A target ionisation energy among films that contain tellurium

Which of 10 films that contain tellurium reaches an ionisation energy of 5.4 eV, within 0.1 eV? We answer by computing candidates in turn with r2SCAN in VASP 6.6.1.

For each candidate, the band gap is known from previous calculations. These values are shown below.

| candidate | crystal structure | film | band gap (eV) |
|---|---|---|---|
| GeSnTe2(010) | Cm | 6.4 Å | 0.7 |
| Ge3Sn2Te4Se(11-20) | R3m | 4.3 Å | 1.0 |
| Ag2HgSiTe4(100) | I-42m | 12.6 Å | 1.0 |
| Zn2CdHg2Te5(010) | Imm2 | 8.9 Å | 1.2 |
| Zn4HgTe5(11-20) | R3m | 8.7 Å | 1.8 |
| HgTe(110) | zinc blende | 13.8 Å | 0.6 |
| MgZn2Te3(11-20) | P3m1 | 6.5 Å | 2.2 |
| GaTlTe2(100) | I4/mcm | 4.2 Å | 1.1 |
| SnPbTe2(110) | P4/mmm | 6.4 Å | 1.0 |
| GaHgSbTe(11-20) | R3m | 6.6 Å | 0.5 |

The choice of candidates follows a trend in earlier results for films that contain tellurium. There, a larger band gap mostly comes with a higher ionisation energy. The search begins with Zn2CdHg2Te5(010). Its ionisation energy is 5.2 eV. This falls short of the target. The next candidate has a larger band gap. We choose Zn4HgTe5(11-20), with 1.8 eV, which yields 5.4 eV. This lies within the tolerance, so this crystal is the one looked for.